Among 12 crystals that contain indium, we seek one with a band gap of 0.864 eV to within 0.100 eV, calculating the band gap with PBE+D3 in SIESTA 5.4.2 for one candidate at a time. Previously computed values of the mean nearest-neighbour distance are collected for all candidates in the following table.

```
candidate     structure  mean nearest-neighbour distance (Å)
GaIn2As3          I-4m2                               2.5920
Al2In3Sb3As2        R3m                               2.6782
In3As2P            P3m1                               2.6208
In2Ag3BiO6         C2/m                               2.1474
In3Sb3Te8Se          Cm                               2.9594
AlGa2InP4          P3m1                               2.4068
Al2GaInO6            R3                               1.9265
AlIn2P3            P3m1                               2.4720
AlGaIn2O6            R3                               1.9765
Ga2InSb2P          P3m1                               2.5666
LuInO3             Pnma                               2.1637
Al3InAs2P2          R3m                               2.4356
```

In the case of crystals that contain indium, earlier work shows that a larger mean nearest-neighbour distance is largely associated with a smaller band gap, and the search is steered accordingly. The first candidate, GaIn2As3, gives a band gap of 0.000 eV. Since the result lies below the target, the next candidate should have a smaller mean nearest-neighbour distance. The choice is AlGa2InP4 (2.4068 Å), giving 0.875 eV. The target is reproduced within the tolerance, and this crystal is accordingly selected.